Task: find the share of Cu replaced by Ag that gives CuScO2 (R-3m) a lattice parameter c of 18.39 Å, within 0.07 Å. The answer comes from PBEsol calculations done in VASP 6.6.1. The available settings are 0, 25, 50, 75 and 100 %, and no others can be run.

The search starts at 25 %. The result is 17.33 Å. Too low so far. To learn the direction, a second run is made at 50 %, giving 17.69 Å.

A linear estimate from the last two runs points to about 99 %. The closest setting on offer is 100 %. It gives 18.42 Å. That lies within the tolerance around the target of 18.39 Å. The search stops here.